For KCdI3 (cubic perovskite), the pressure is varied until the change in volume per atom is within 0.600 % of −19.458 %. All runs use r2SCAN in VASP. Runs exist for 2, 4, 6 and 8 GPa only. Other settings are not covered.

A first calculation at 6 GPa gives −16.169 %. Since the result exceeds the target and one run cannot show the trend, 4 GPa is tried next. Result: −12.320 %. A linear estimate based on the last two runs gives 7.7 GPa. The closest available setting is 8 GPa. It yields −19.290 %. That lies within the tolerance, so no further runs are made.